Target: a work function of 4.005 eV (within 0.080 eV) among 13 films that contain carbon. Candidates are calculated one at a time with r2SCAN using VASP.

The table lists the mean nearest-neighbour distance of every candidate, taken from earlier calculations.

```json
[
  {"candidate": "SrHfB2C2(11-20)", "crystal structure": "P-3m1", "film": "4.4 Å", "mean nearest-neighbour distance (Å)": 1.9597},
  {"candidate": "ZrNb2CN2(010)", "crystal structure": "Immm", "film": "6.7 Å", "mean nearest-neighbour distance (Å)": 2.1668},
  {"candidate": "Hf2SiC(100)", "crystal structure": "Imm2", "film": "6.2 Å", "mean nearest-neighbour distance (Å)": 2.1637},
  {"candidate": "TiTa2C3(001)", "crystal structure": "Immm", "film": "9.3 Å", "mean nearest-neighbour distance (Å)": 2.1546},
  {"candidate": "Zr2TaC3(10-10)", "crystal structure": "P-3m1", "film": "8.4 Å", "mean nearest-neighbour distance (Å)": 2.1651},
  {"candidate": "Si3C(110)", "crystal structure": "Imm2", "film": "16.1 Å", "mean nearest-neighbour distance (Å)": 1.8951},
  {"candidate": "Ta2MoCN2(010)", "crystal structure": "Amm2", "film": "4.5 Å", "mean nearest-neighbour distance (Å)": 1.9770},
  {"candidate": "TiMoC2(10-10)", "crystal structure": "R-3m", "film": "4.4 Å", "mean nearest-neighbour distance (Å)": 1.9837},
  {"candidate": "GeC5(11-20)", "crystal structure": "P3m1", "film": "6.9 Å", "mean nearest-neighbour distance (Å)": 1.5551},
  {"candidate": "ZrC(001)", "crystal structure": "rock salt", "film": "11.7 Å", "mean nearest-neighbour distance (Å)": 2.3079},
  {"candidate": "Ta2W2CN3(100)", "crystal structure": "Imm2", "film": "7.3 Å", "mean nearest-neighbour distance (Å)": 2.1224},
  {"candidate": "Zr2CN(11-20)", "crystal structure": "R-3m", "film": "8.2 Å", "mean nearest-neighbour distance (Å)": 2.2126},
  {"candidate": "Hf2TiCN2(11-20)", "crystal structure": "P3m1", "film": "9.5 Å", "mean nearest-neighbour distance (Å)": 2.1314}
]
```

Among films that contain carbon, a larger mean nearest-neighbour distance has mostly gone with a smaller work function in earlier results. The choice of the next candidate relies on this, within films that contain carbon only. A first calculation for GeC5(11-20) yields 5.163 eV. The next candidate, Si3C(110), has a larger mean nearest-neighbour distance of 1.8951 Å and gives 4.623 eV. The last two results, joined by a straight line, point to a mean nearest-neighbour distance of about 2.2842 Å. Of the remaining crystals, ZrC(001) (2.3079 Å) is nearest, with 4.065 eV. This crystal is the one that was looked for. No further candidates are checked.